### Density of WN (wurtzite) as a function of biaxial strain in the (0001) plane

The target is a density of 13.63 g/cm³ ± 0.03 g/cm³ for WN (wurtzite). The required biaxial strain in the (0001) plane is found from r2SCAN runs in VASP. Calculations are available only at 0, +1, +2 and +3 %.

A first calculation at 0 % yields 13.97 g/cm³.
The result so far is too high. Given that stretching a crystal usually lowers its density, +2 % is run next and yields 13.62 g/cm³.
With this result within tolerance, the search for 13.63 g/cm³ ends.